Calculations with PBEsol+D4 in GPAW, one candidate at a time, look for a density of 14.1 g/cm³ within 0.4 g/cm³ among 11 crystals that contain nitrogen. Each candidate with its mean atomic mass, known beforehand:

```
candidate    structure  mean atomic mass (u)
HfN          NiAs type                  96.2
HfN        zinc blende                  96.2
TaN            WC type                  97.5
ZrTiN2          P4/mmm                  41.8
TaN          rock salt                  97.5
Ta2CN           P4/mmm                  97.0
GaN           wurtzite                  41.9
Ta2N         CdI2 type                 125.3
BN         zinc blende                  12.4
CrN        zinc blende                  33.0
GaN        zinc blende                  41.9
```

Earlier results for crystals that contain nitrogen show that a higher mean atomic mass mostly goes with a higher density. This guides the choice of candidates.

The first candidate, TaN (rock salt), gives 15.6 g/cm³. The value is above the target, so the next candidate has a lower mean atomic mass. This is HfN (NiAs type) (96.2 u), which gives 14.1 g/cm³. Match found after two runs: this crystal meets 14.1 g/cm³ within tolerance.